**Search over strain along [0001] under uniaxial stress for a target Fermi velocity of CuAuSn2 (P-3m1)**

Runs with RPBE in GPAW were carried out on CuAuSn2 (P-3m1) to find the strain along [0001] under uniaxial stress that gives a Fermi velocity of 11.520 ×10⁵ m/s, within 0.009 ×10⁵ m/s. The structures used here had been relaxed beforehand with PBEsol. Calculations can be carried out only at the following settings: -3.6, -2.4, -1.2 and 0 %.

A first run was made at 0 %, giving 11.421 ×10⁵ m/s. Since the first run, at an extreme setting, gave a value that was too low, the settings on one side only are left. The next run is made with −2.4 %, giving 11.566 ×10⁵ m/s. A linear estimate from the last two runs places the target near −1.6 %. The closest available setting is −1.2 %, where 11.514 ×10⁵ m/s was obtained. The value is accepted, since it falls within the tolerance of the target. The search ends after three runs.